Which pressure yields an isotopically pure lattice thermal conductivity at 300 K of 10.8 W/(m K) (within 0.3 W/(m K)) for BaTe (rock salt)? We answer with PBEsol calculations in GPAW 26.7.0. Only 0, 0.5, 1 and 2 GPa are available as settings for the runs.

A first run at 0 GPa returns 8.3 W/(m K). The first run uses the extreme setting and gives a value that is too low. Only settings on one side remain, so the search moves to 1 GPa, which gives 9.9 W/(m K). The last two runs, joined by a straight line, reach the target near 1.56 GPa. The run at 2 GPa, the nearest setting, returns 11.4 W/(m K). We find no setting that satisfies the tolerance. The target 10.8 W/(m K) falls between the results of the adjacent settings 1 GPa and 2 GPa. The nearer one is 2 GPa, at 11.4 W/(m K), and a straight line through both results crosses the target at about 1.60 GPa.